Candidates from 12 crystals that contain yttrium are calculated one by one with r2SCAN in the unnamed plane-wave code until one has a mean nearest-neighbour distance of 2.61 Å within 0.03 Å. For all candidates, the mean atomic mass is known beforehand and listed below.

| candidate | structure | mean atomic mass (u) |
|---|---|---|
| YIn2N3 | P-3m1 | 60 |
| Y3CdN | Pm-3m | 79 |
| Y2B | R-3m | 63 |
| YTiGe | P4/nmm | 70 |
| YGa6InN8 | C2/m | 46 |
| Y3Mg3Ag2Au | Amm2 | 84 |
| YNbBe2Ge2 | P-3m1 | 58 |
| YInPt2Bi | P4/nmm | 161 |
| Y2AlIn5 | I4/mmm | 97 |
| Y4PIO4 | C2/m | 58 |
| YAl2GaN4 | I4/mmm | 34 |
| YAl4N5 | I4/mmm | 27 |

The choice uses the trend found earlier for crystals that contain yttrium: a higher mean atomic mass mostly comes with a larger mean nearest-neighbour distance.

First, YTiGe is calculated, giving 2.82 Å. This is too high, so a crystal with a lower mean atomic mass follows: YGa6InN8 (46 u), which gives 2.07 Å. A straight line through the last two points gives a mean atomic mass of about 63 u. We take Y2B, whose mean atomic mass of 63 u is nearest among those left, and obtain 2.59 Å. This crystal matches the target of 2.61 Å within tolerance and is the one sought, found after three runs.